The task is to find the biaxial strain in the (110) plane at which the mean nearest-neighbour distance of CdS (zinc blende) reaches 2.5309 Å, within 0.0009 Å. Each run is a PBEsol calculation in VASP 6.6.1. The workflow accepts -0.75, 0, +0.75 and +1.5 % as settings and no others.

Starting at 0 %, the run returns 2.5257 Å. It is known that stretching a crystal usually moves its atoms apart. As the value so far is too low, +0.75 % is the appropriate next setting. It yields 2.5305 Å. This value is close enough to the target, and the search stops here.